**Dependence of the volume per atom of Li3VO4 (Pmn2_1) on biaxial strain in the (001) plane**

This entry determines the biaxial strain in the (001) plane at which the volume per atom of Li3VO4 (Pmn2_1) reaches 10.38 Å³, within 0.01 Å³, using PET-OMat-S+D3(BJ) calculations in UPET. Runs exist for -0.75, 0, +0.75 and +1.5 % only.

A first calculation at 0 % returns 10.47 Å³. At this point the value is too high. From physics, stretching a crystal usually gives it more volume, so −0.75 % comes next, with a result of 10.38 Å³. That result meets the target of 10.38 Å³ within the tolerance, so no further runs are needed.